Searching crystals that contain cadmium for one with the wanted minimum direct gap

To find which of 10 crystals that contain cadmium has a minimum direct gap within 0.1 eV of 2.2 eV, I calculated the candidates in turn with LDA (VWN), using FLEUR MaX-R8.1. The structures themselves come from an earlier relaxation with r2SCAN.

The mean atomic mass is already known for every candidate, and I list it below.

| candidate | mean atomic mass (u) |
|---|---|
| CdTiO3 (R-3) | 41.7 |
| CdSe (wurtzite) | 95.7 |
| Cd2SeS (P-4m2) | 84.0 |
| Cd4Se3S (P-43m) | 89.8 |
| CdCl2 (Pbcn) | 61.1 |
| CdCl2 (rutile) | 61.1 |
| Zn2Cd2SeS3 (P3m1) | 66.3 |
| CdPbTe2 (P3m1) | 143.7 |
| CdCl2 (Pnnm) | 61.1 |
| AlTlCdTe4 (I-4) | 122.0 |

The choice was guided by earlier results on crystals that contain cadmium: those with a higher mean atomic mass mostly have a smaller minimum direct gap.

First up was Zn2Cd2SeS3, at 0.9 eV. As the last result was too low, the search moved to a lower mean atomic mass and took CdCl2 (Pbcn) (61.1 u), giving 2.2 eV. That makes this the crystal I was after, matching 2.2 eV closely enough.